The question here is at which strain along [010] under uniaxial stress the volume per atom of WSiGe (Cm) reaches 14.474 Å³, within 0.020 Å³. I answered it with PBEsol calculations in GPAW 26.7.0. Keep in mind that we can run it at 0, +1, +2 and +3 %, and at no other setting.

I started at +2 %, which gave 14.372 Å³.
Up to now the value is too low. It is known that stretching a crystal usually gives it more volume. Following that, the search moves on to +3 %, where the result is 14.476 Å³.
This result is close enough to 14.474 Å³, so no further runs are needed. The search took two runs in total.
Interpolating between the runs, exactly 14.474 Å³ would be reached at about +2.98 %.